Objective: find the biaxial strain in the (001) plane at which the maximum zone-centre phonon frequency without LO shift of TaGa3 (I4/mmm) reaches 204.49 cm⁻¹, within 2.00 cm⁻¹. Method: PBEsol calculations in VASP. Calculations can be carried out for -1, 0, +1 and +2 % only, and at no other setting.

The first run, at +1 %, gives 215.27 cm⁻¹. With the value too high and no direction yet known, the next setting is -1 %. Result: 238.63 cm⁻¹. A straight line through the last two runs reaches the target at about +1.9 %. The nearest available setting is +2 %, which gives 204.43 cm⁻¹. This is within tolerance of the target, and the search ends.

All runs described above are listed below in the order in which they were made.

\begin{tabular}{lr}
\hline
strain (\%) & max. phonon at Γ, no LO shift (cm⁻¹) \\
\hline
1 & 215.27 \\
-1 & 238.63 \\
2 & 204.43 \\
\hline
\end{tabular}